## Target electron affinity within films with (110) faces: candidate search

The electron affinity is calculated with PBEsol in GPAW 26.7.0 for one candidate at a time, until one of 14 films with (110) faces gives 3.794 eV within 0.200 eV.

From previous calculations, the mean nearest-neighbour distance is available for each candidate. These values are given below.

| candidate | crystal structure | film | mean nearest-neighbour distance (Å) |
|---|---|---|---|
| ZnGeP2(110) | I-42d | 7.7 Å | 2.301 |
| GaP(110) | zinc blende | 15.6 Å | 2.361 |
| BAs(110) | zinc blende | 15.2 Å | 2.047 |
| KF(110) | rock salt | 5.6 Å | 2.589 |
| GeSnSeS(110) | Pmc2_1 | 8.8 Å | 2.486 |
| Cs2RbI3(110) | I4/mmm | 11.3 Å | 3.690 |
| RbI(110) | CsCl type | 12.3 Å | 3.728 |
| CsYHgSe3(110) | Cmcm | 4.1 Å | 2.729 |
| CoSbO4(110) | Imma | 6.3 Å | 1.885 |
| InN(110) | zinc blende | 5.3 Å | 2.085 |
| Cs3I2Br(110) | P4/mmm | 6.3 Å | 3.693 |
| LiAgCl2(110) | P4/mmm | 8.0 Å | 2.590 |
| GaCuTe2(110) | – | 8 Å, Te at the surface | 2.531 |
| HfSnS4(110) | Imma | 7.7 Å | 2.441 |

Among films with (110) faces, a larger mean nearest-neighbour distance has mostly been found together with a smaller electron affinity in earlier calculations, and the search is guided accordingly.

The search starts with HfSnS4(110), for which 5.283 eV is obtained.

Since the value is too high, CsYHgSe3(110) is calculated next for its larger mean nearest-neighbour distance of 2.729 Å. The result is 3.108 eV.

A straight line through the last two results puts the target at a mean nearest-neighbour distance of about 2.638 Å. LiAgCl2(110) comes nearest among those left (2.590 Å) and gives 3.663 eV.

A value of 3.663 eV is obtained for LiAgCl2(110), meeting the target of 3.794 eV. Three runs were needed in total.